The task is to find which of 13 films that contain scandium comes to a minimum direct gap of 3.833 eV, allowing 0.060 eV. The candidates are calculated with PBEsol in the unnamed code, one at a time.

Earlier calculations give the mean nearest-neighbour distance for every candidate, as shown in the following table.

| candidate | crystal structure | film | mean nearest-neighbour distance (Å) |
|---|---|---|---|
| ScIn2Cu3O6(010) | C2/m | 9.8 Å | 1.88 |
| NaScZn4N4(100) | P2/m | 5.8 Å | 2.05 |
| Sc5Al5In10As4N16(010) | – | 8 Å, As at the surface | 2.03 |
| ScGaN2(10-10) | R-3m | 5.4 Å | 1.93 |
| ScAl2InO6(010) | P2_1/c | 5.1 Å | 1.79 |
| Sc4AlInN6(010) | C2/m | 9.4 Å | 2.06 |
| Sc2TiSiO7(010) | Cm | 13.0 Å | 1.77 |
| YSc2InN4(100) | I-4m2 | 4.6 Å | 2.17 |
| YScN2(010) | C2/m | 6.6 Å | 2.12 |
| Sc2InCu3O6(11-20) | – | 10 Å, In at the surface | 1.87 |
| Sc5AlN6(100) | C2/m | 6.6 Å | 2.12 |
| CuScO2(11-20) | P6_3/mmc | 8.0 Å | 1.87 |
| Sc4InN5(110) | C2/m | 12.1 Å | 2.11 |

For films that contain scandium, previous calculations suggest that a larger mean nearest-neighbour distance usually goes together with a smaller value of the minimum direct gap. The search made use of this trend.

YScN2(010) is calculated first, with a result of 1.055 eV.

Since the result is below the target, a crystal with a smaller mean nearest-neighbour distance is chosen next. This is Sc2TiSiO7(010), whose mean nearest-neighbour distance is 1.77 Å, and it gives 3.852 eV.

The result is within the tolerance, which means this crystal is the answer, found after two runs.